We look for the biaxial strain in the (100) plane at which ZrHfO4 (P-4m2) has a maximum zone-centre phonon frequency without LO shift of 677.24 cm⁻¹. A deviation of up to 2.00 cm⁻¹ is accepted. Each run is an r2SCAN calculation with the unnamed code. Runs are only possible at -3, -1.5, 0, +1.5 and +3 %.

Run 1 is at 0 % and gives 659.85 cm⁻¹.
The value is below the target. To find the direction, a second run is made at -3 %. The result is 701.35 cm⁻¹.
From a linear estimate, the target lies at about -1.3 %. We pick -1.5 %, the nearest available setting, and get 676.45 cm⁻¹.
That is close enough to 677.24 cm⁻¹. We stop after three runs.

Here is the full list of runs. The order is the order in which they were made.

| strain (%) | max. phonon at Γ, no LO shift (cm⁻¹) |
|---|---|
| 0 | 659.85 |
| -3 | 701.35 |
| -1.5 | 676.45 |